For FeCu2SnS4 (I-42m), the volume per atom should be 20.18 Å³, within 0.02 Å³. Which strain along [110] under uniaxial stress gives this? PET-OMat-S calculations in UPET are used to find out. The choice of setting is limited to 0, +1.5, +3 and +4.5 %.

Start at 0 %. The result is 19.96 Å³. The value so far is too low. We know that stretching a crystal usually gives it more volume. So the next setting is +1.5 %. It gives 20.08 Å³. A straight line through the last two runs reaches the target at about +2.8 %. The nearest available setting is +3 %. It gives 20.18 Å³. The result is close enough to 20.18 Å³. The search ends after three runs.